For RbCl (rock salt), the task is to tune the share of Cl replaced by I until the lattice parameter a is 7.2930 Å, within 0.0400 Å. Each setting is calculated with PET-OMAD-S in UPET. We can run the calculation at 0, 25, 50, 75 and 100 %, but not at settings between these values.

A first run at 0 % yields 6.5431 Å. The first run already used the setting at the end of the range, and its value came out too low. Only settings on one side remain, so the next run used 25 %, which gave 6.7947 Å. The last two runs define a straight line that crosses the target at about 75 %. At 75 %, the closest setting we can use, the result is 7.1510 Å. A straight line through the last two runs reaches the target at about 95 %. The nearest setting available is 100 %, and it gives 7.2947 Å. The value is within the tolerance, and we stopped the search at this point, after four runs in total.